Here is how I searched 8 crystals of space group P-6m2 for a density of states near the Fermi level of 0.52 states/eV per atom, to within 0.04 states/eV per atom. Each candidate was calculated separately with RPBE in VASP. The mean atomic mass is already known for every candidate, and I list it below.

```
candidate  mean atomic mass (u)
TaVC2                      64.0
HfTa3                     180.3
VMoN2                      43.7
ZrHfN2                     74.4
TaMoN2                     76.2
NbMoN2                     54.2
HfMoN2                     75.6
HfNb3                     114.3
```

Earlier results for crystals of space group P-6m2 show that those with a higher mean atomic mass mostly have a higher density of states near the Fermi level, so I used that to guide my choice.

I began with HfNb3 and found a density of states near the Fermi level of 1.43 states/eV per atom. Too high. Next I took VMoN2, whose mean atomic mass is lower (43.7 u), and got 0.43 states/eV per atom. Following a straight line through the last two results, the target lies at a mean atomic mass of about 50.1 u. The nearest crystal left is NbMoN2 (54.2 u), and its result was 0.50 states/eV per atom. So this one fits, and I did not need to look further.